**Elastic constant C11 of crystals of space group P3m1: search for a target value**

Among 9 crystals of space group P3m1, one with an elastic constant C11 of 83 GPa, to within 4 GPa, is sought. Each candidate is calculated in turn with PET-OMAD-S in UPET.

Earlier calculations provide the volume per atom of all candidates. They are listed here.

```
candidate    volume per atom (Å³)
Al6AsP5                     20.85
CdGeN2                      13.37
B3AsPN                      10.35
Ca2Mg4Bi3Sb                 28.99
GeSn2Pb4C                   31.38
Si5Ge3PbC3                  16.60
Ga6SbAs2P3                  22.23
Al2InBSb4                   27.40
ZnCd2SeS2                   23.88
```

Earlier results for crystals of space group P3m1 show that those with a larger volume per atom mostly have a lower elastic constant C11. This trend guided the choice of candidates. For B3AsPN, the first candidate, the elastic constant C11 comes out as 290 GPa. The target lies below this value, so GeSn2Pb4C, at a larger volume per atom of 31.38 Å³, is calculated next: 46 GPa. A linear estimate from the last two results gives a volume per atom of about 28.19 Å³. Of the remaining candidates, Al2InBSb4 (27.40 Å³) is closest. It yields 83 GPa. This crystal satisfies the target, and no further candidates are needed.